We want the share of N replaced by C at which Sc3In2N5 (C2/m) has a lattice parameter b of 3.234 Å, give or take 0.001 Å. The runs below use MACE-MPA-0+D3(BJ) in MACE. You can't pick an arbitrary value here. Runs are possible only at 0, 6.67, 10 and 20 %.

A first calculation at 6.67 % comes out at 3.238 Å.

Too high, but a single run doesn't show the trend. A second run at 10 % gives 3.240 Å.

The linear estimate through the last two runs is about 0.0 %. Running the nearest setting, 0 %, gives 3.232 Å.

No setting hits the target. The neighbouring settings 0 % and 6.67 % give results on either side of 3.234 Å, but neither is within the tolerance. The closer one is 0 %, with 3.232 Å. A straight line between the two results reaches 3.234 Å at about 2.2 %.

Below is a summary of every calculation mentioned above, listed in the order it was done.

<table>
<tr><th>share replaced (%)</th><th>b (Å)</th></tr>
<tr><td>6.67</td><td>3.238</td></tr>
<tr><td>10</td><td>3.240</td></tr>
<tr><td>0</td><td>3.232</td></tr>
</table>